At which strain along [11-20] under uniaxial stress does the maximum zone-centre phonon frequency without LO shift of BP (wurtzite) reach 805 cm⁻¹, within 2 cm⁻¹? Calculations with GFN1-xTB in tblite answer this. The choice of setting is restricted to -3, -1.5, 0, +1.5 and +3 %.

A first run at +3 % yields 778 cm⁻¹. With the first run at an extreme setting giving too low a value, the search can continue on one side only. It continues with 0 %, which gives 789 cm⁻¹. By a straight line through the last two results, the target lies at about -4.4 %. Run at the nearest setting, -3 %: 819 cm⁻¹. A linear estimate from the last two runs puts the target near -1.6 %. The closest setting available is -1.5 %, which gives 804 cm⁻¹. The result is within the tolerance, so the search stops here, after four runs.